# Finding a wanted change in volume per atom among point defects in crystals that contain selenium

The aim is to find, among 17 point defects in crystals that contain selenium, a crystal whose change in volume per atom is -2.19 % within 0.10 %. We use PET-OMat-S+D3(BJ) in UPET 0.3.1 and calculate one candidate at a time.

Here are the distances to the site's neighbours of the candidates, from calculations done before.

```
candidate,crystal structure,defect,mean distance to neighbours (Å)
Mg2Zn2HgSe5,I-4m2,"I-doped, cell of 50 atoms",2.890
WMoSe4,P-6m2,"Cr-doped, −1.2% biaxial strain in the (0001) plane, cell of 24 atoms",2.441
Al2TeSe,P3m1,"Cd-doped, cell of 32 atoms",2.672
Sb2SeSI2,P2_1/m,12.5% Pb,3.076
W2TeSe3,P3m1,8.33% As,2.566
Ga2TeSe,R3m,"7.69% As, −0.5% biaxial strain in the (0001) plane",2.471
Mo2TeSe3,P3m1,"P-doped, cell of 24 atoms",2.446
HfSn3Se6S2,P3m1,"P-doped, cell of 36 atoms",2.572
ZrSnSe4,P-3m1,11.1% In,2.782
MoTeSe,R3m,"P-doped, cell of 48 atoms",2.452
ZnCdTeSe,R3m,"Ga-doped, cell of 28 atoms",2.682
Hf2SeS3,P3m1,"Cl-doped, cell of 24 atoms",2.653
Zn4Te2SeS,P3m1,"B-doped, cell of 32 atoms",2.234
Bi2Se3,R-3m,"Ca-doped, cell of 35 atoms",2.946
W2SeS3,P3m1,12.5% V,2.364
ZrTiSeS3,P3m1,"Hf-doped, cell of 24 atoms",2.523
Ga3InTeSe3,P3m1,"Cd-doped, cell of 32 atoms",2.763
```

Among point defects in crystals that contain selenium, a larger distance to the site's neighbours has in earlier results mostly gone with a larger change in volume per atom, and we use this to pick the next candidate.

Our first choice is Sb2SeSI2 with 12.5% Pb, with a result of 0.78 %. Too high, so we pick a smaller distance to the site's neighbours. For Cr-doped WMoSe4, with 2.441 Å, we get -0.37 %. We need a lower value, so we choose B-doped Zn4Te2SeS with its smaller distance to the site's neighbours of 2.234 Å. It gives -2.20 %. The search ends here, since this crystal is the one sought.